To find out at which share of Al replaced by Ga the formation energy of AlH3 (Fd-3m) equals -0.014 eV/atom to within 0.010 eV/atom, a series of PBE calculations was run in VASP 6.6.1. Only the settings 0, 25, 50, 75 and 100 % were available for the runs.

I started with a run at 100 %, which gives 0.243 eV/atom.

Run one used an end setting and came out too high. That leaves settings on one side only. Next is 75 %, which gives 0.189 eV/atom.

The previous step went the right way without getting far enough, and so the next run at 50 %, further on, gives 0.128 eV/atom.

Because the last step was in the right direction but too small, 0 % was tried next, further along, and it gives -0.013 eV/atom.

This value is sufficiently close to the target, and so no further runs were needed.